# Finding the pressure that gives BeSe (NiAs type) a chosen band gap

Calculations with G0W0@r2SCAN in VASP are used to find the pressure at which BeSe (NiAs type) has a band gap of 1.04 eV, to within 0.01 eV. The calculations used crystal structures that had been relaxed beforehand with HSE06. The choice is limited to 0, 2, 4, 6 and 8 GPa, because runs were possible only at these settings.

The search begins at 0 GPa, and the result there is 1.06 eV. With the first run at the limit of the range and its value too high, only the settings on the far side were left to try. 2 GPa came next and gave 1.04 eV. The difference from the target is within the tolerance, and the search was complete after two runs.